This workflow looks for the biaxial strain in the (001) plane that brings the strain normal to the plane of BaZrAl2O6 (P2_1/c) to −1.1 %, with a tolerance of 0.2 %. The calculations use r2SCAN in VASP 6.6.1. Only the settings -2.4, -1.2, +1.2 and +2.4 % can be computed.

The first run, at −1.2 %, gives 1.2 %. A result that is too high can be corrected with a known relation, namely that a crystal that is stretched in a plane usually gets thinner across it. Following it, the search continues at +1.2 %, which gives −1.2 %. This result is within the tolerance, so the search ends here. Interpolating the results gives about +1.10 % as the setting where exactly −1.1 % would be reached.